## Strain along [0001] under uniaxial stress as a control on the density of TiCrC2 (R-3m)

Goal: a density of 5.650 g/cm³ for TiCrC2 (R-3m), within 0.005 g/cm³, by choice of strain along [0001] under uniaxial stress. The runs are done with PBE in VASP. The choice of settings is limited to -3.6, -2.4, -1.2 and 0 %.

At 0 %, the first calculation yields 5.583 g/cm³. The value so far is too low. Since stretching a crystal usually lowers its density, the next run uses −2.4 %. It gives 5.651 g/cm³. The value is close enough to the target, so the search ends after two runs. Between the runs, the value of 5.650 g/cm³ itself is reached at roughly −2.36 %.